Among 13 films that contain tungsten, one with a density of states near the Fermi level of 0.43 states/eV per atom, within 0.03 states/eV per atom, is sought. The density of states near the Fermi level is obtained with PBEsol in the unnamed plane-wave code, one candidate per run.

For each candidate, the mean nearest-neighbour distance from earlier calculations is given below.

```
candidate         crystal structure                    film  mean nearest-neighbour distance (Å)
TiW(001)                     P2_1/m                  10.3 Å                                2.599
NbW2Mo3(100)                   C2/m                  19.0 Å                                2.681
PdPtW(100)                     Imm2                   5.5 Å                                2.553
Zr3NbW2C6(11-20)                  –  9 Å, Nb at the surface                                2.155
WMo(010)                       Imma                   4.4 Å                                2.566
CuWO4(010)                     P2/c                   5.5 Å                                1.858
W2C(001)                       Pbcn                  10.4 Å                                2.080
WMoN2(110)                     Pmm2                   9.1 Å                                2.092
TaWMoP3(010)                   Amm2                   9.7 Å                                2.436
Nb2VWO8(010)                   Cmm2                  10.2 Å                                1.932
Ta2W2CN3(11-20)                P3m1                   5.8 Å                                2.080
TiW2CN2(11-20)                P-6m2                   7.2 Å                                2.071
MnCo2WP2(100)                Pmn2_1                   3.5 Å                                2.300
```

For films that contain tungsten, earlier results link a larger mean nearest-neighbour distance with a higher density of states near the Fermi level in most cases. Candidates are picked on that basis. The search starts with PdPtW(100), which gives 0.53 states/eV per atom. To bring the value down, TaWMoP3(010) is calculated next, with a smaller mean nearest-neighbour distance of 2.436 Å. It yields 0.66 states/eV per atom. The rule of thumb fails for TaWMoP3(010), whose result lies further from the target. The mean nearest-neighbour distance is thus not decisive on its own, and further candidates are calculated. Since the value is above the target, a crystal with a smaller mean nearest-neighbour distance is chosen next. This is Zr3NbW2C6(11-20) (2.155 Å), which gives 0.51 states/eV per atom. On a linear estimate, the target corresponds to a mean nearest-neighbour distance of about 2.005 Å. Among the candidates not yet tried, TiW2CN2(11-20) is closest with 2.071 Å. Its result is 0.56 states/eV per atom. Against the trend, TiW2CN2(11-20) moves the result away from the target. The search continues, with mean nearest-neighbour distance treated as a guide rather than a rule. To bring the value down, Nb2VWO8(010) is calculated next, with a smaller mean nearest-neighbour distance of 1.932 Å. It yields 0.42 states/eV per atom. This is within the tolerance. The search ends after five runs with this crystal.